**Matching a target bulk modulus within crystals that contain zirconium**

Among 12 crystals that contain zirconium, we look for a bulk modulus of 169.40 GPa within 6.00 GPa, running HSE06 calculations in the unnamed plane-wave code for one candidate at a time. Earlier calculations provide the mean nearest-neighbour distance of each candidate, listed below.

```
candidate   structure  mean nearest-neighbour distance (Å)
Zr3WSi2          Fmm2                               2.6797
ZrPtGe2        P4/nmm                               2.6947
Zr2N2O         I4/mmm                               2.0339
BaSrZrPdO6      F-43m                               2.1639
ZrTaCo4Si4       Cmmm                               2.3195
ZrTiC2          P-3m1                               2.2457
ZrV3C4          Pm-3m                               2.1375
ZrTiCu         P4/nmm                               2.7244
ZrPb2            Cmcm                               3.0802
ZrC         rock salt                               2.3453
ZrHfAl4         F-43m                               2.7934
Zr2VC3          P-3m1                               2.2281
```

Among crystals that contain zirconium, a larger mean nearest-neighbour distance mostly goes with a lower bulk modulus, according to earlier results. The search uses this to pick candidates.

1. The search begins with ZrTiC2. Its bulk modulus is 251.38 GPa.
2. To bring the value down, we take Zr3WSi2, a crystal with a larger mean nearest-neighbour distance of 2.6797 Å. The result is 165.85 GPa.

The result identifies this crystal as the one sought, which completes the search.